### Among crystals of two elements, a crystal with the wanted density

We want to find which of 13 crystals of two elements has a density of 14.129 g/cm³, within 0.500 g/cm³. We calculate the density for one candidate at a time with AM05 in SIESTA.

Before the search, we collect the known mean atomic mass of every candidate in a table.

```
candidate,mean atomic mass (u)
Pt2Si (P-62m),139
NaGa4 (I4/mmm),60
ZrCu (Cmcm),77
VTe (Cmcm),89
LaSn3 (Cu3Au type),124
ZrO2 (rutile),41
NiCu (R-3m),61
SrPd2 (cubic Laves),100
CoP (NiAs type),45
CaAl2 (I4/mmm),31
AlAu2 (I4/mmm),140
LiH (rock salt),4
SrLa (Cmmm),113
```

Among crystals of two elements, a higher mean atomic mass mostly goes with a higher density, according to earlier results. This guides which candidate I pick next.

Our first calculation treats ZrO2 and gives a density of 5.338 g/cm³.

The value falls short of the target. We therefore try LaSn3, which has a higher mean atomic mass of 124 u, and obtain 7.609 g/cm³.

Since the last value is too low, the next candidate is AlAu2, with a higher mean atomic mass of 140 u. We obtain 14.336 g/cm³.

The search stops here, after three runs, because this crystal meets the target closely enough.